### Picking a crystal by its longitudinal speed of sound from among crystals of space group Cm

The task: find among 13 crystals of space group Cm one whose longitudinal speed of sound is 4.9 km/s, within 0.1 km/s. I worked through the candidates one at a time with PET-MAD-S 1.6 in UPET.

The table below lists the volume per atom for every candidate, taken from earlier calculations.

| candidate | volume per atom (Å³) |
|---|---|
| GaInP2 | 22.83 |
| In4AsP3 | 26.38 |
| Si7Ge3Sn2 | 22.90 |
| In6Sb2As2PN | 27.21 |
| Ga7Sb3P4 | 23.59 |
| Mg2ZnCdSe4 | 25.95 |
| Ba4CdSnAs4 | 33.40 |
| GaInAsN | 18.98 |
| MgCdSn3Se5 | 25.40 |
| TaNbAsN | 13.97 |
| GaIn3Sb2As2 | 30.06 |
| W2MoSi5Ge | 13.59 |
| InCd2SbS4Br2 | 26.98 |

To pick the next candidate, I leaned on a pattern seen in earlier results for crystals of space group Cm: where the volume per atom is larger, the longitudinal speed of sound is mostly lower.

The first candidate is In4AsP3, and its longitudinal speed of sound comes out as 4.5 km/s. The value is too low, so the next candidate has a smaller volume per atom: Ga7Sb3P4, at 23.59 Å³, giving 4.9 km/s. So this is the crystal the search was meant to find.